Calculations with PBEsol in ABINIT are used to find the share of Rb replaced by Cs at which the lattice parameter b of Rb2Se3 (Cmc2_1) equals 11.5854 Å to within 0.0030 Å. Only the settings 0, 25, 50, 75 and 100 % were available for the runs.

Starting at 75 %, the calculation gives 11.5784 Å.

This is too low, and a single run does not show which way to go, so a second run is made at 25 %. It gives 11.0581 Å.

Since the last step moved away from the target, the search turns to 100 % on the other side, giving 11.5848 Å.

Here the tolerance is met, and the search stops after three runs in total.